At what biaxial strain in the (001) plane does Si3Ge3N8 (Pm) have an in-plane stress of 3.06 GPa, within 0.70 GPa? This is determined by calculation, using r2SCAN in VASP. Only the settings -1.6, -0.8, +0.8 and +1.6 % are available for calculation.

The initial run was made at -1.6 % and gave -7.14 GPa. It is known that more stretching needs more tensile stress. As the present value is too low, the next run uses +0.8 %, which returns 3.31 GPa. That lies within tolerance, and no further runs are needed. Interpolated between runs, the setting for exactly 3.06 GPa is approximately +0.743 %.